Goal: find which of 9 crystals of space group R-3m that contain sulfur has a maximum zone-centre phonon frequency without LO shift of 173.5 cm⁻¹, within 6.0 cm⁻¹. Candidates are calculated one at a time with MACE-MPA-0 in MACE.

For guidance, the table gives the mean atomic mass of every candidate, already known.

| candidate | mean atomic mass (u) |
|---|---|
| LiInS2 | 46.47 |
| Zr2Hf2SnS10 | 65.25 |
| HfSn3S8 | 65.92 |
| ZrSn3S8 | 58.65 |
| Ge7Se5S2 | 69.10 |
| Cd2SeS | 83.96 |
| HgSnS2 | 95.86 |
| AgBiS2 | 95.24 |
| TiSn3S8 | 55.04 |

The choice is guided by earlier results for crystals of space group R-3m that contain sulfur: there, a higher mean atomic mass mostly means a lower maximum zone-centre phonon frequency without LO shift.

1. ZrSn3S8 comes first and gives 318.8 cm⁻¹.
2. Since the value is too high, we pick HgSnS2, whose mean atomic mass is higher at 95.86 u. The result is 166.3 cm⁻¹.
3. A linear estimate from the last two results places the target near a mean atomic mass of 94.10 u. The closest remaining candidate is AgBiS2, at 95.24 u, which gives 240.7 cm⁻¹.

With all three runs done, the search has not reached its target of 173.5 cm⁻¹. The mean atomic mass sought should fall between 95.24 u and 95.86 u, as the results and the search rule indicate, but the untried candidates all lie outside that range. The closest value, 166.3 cm⁻¹, belongs to HgSnS2.